This search looks for the share of Ge replaced by Si that brings the net spin moment per atom of HfMn3Fe3Ge6 (P2) to 0.657 μB, to within 0.003 μB, using PBEsol in VASP. Because runs can only be performed at 0, 16.7, 66.7, 83.3 and 100 %, the question comes down to choosing among these settings.

The search begins at 0 %, where the result is 0.741 μB. The search began at the edge of the range, where the result turned out too high. That narrowed the options to settings on one side only, and the following run, with 16.7 %, gives 0.722 μB. Fitting a straight line to the last two points puts the target near 74 %. At 66.7 %, the nearest setting available, the result is 0.656 μB. That is within the tolerance, so the search ends there, after three runs.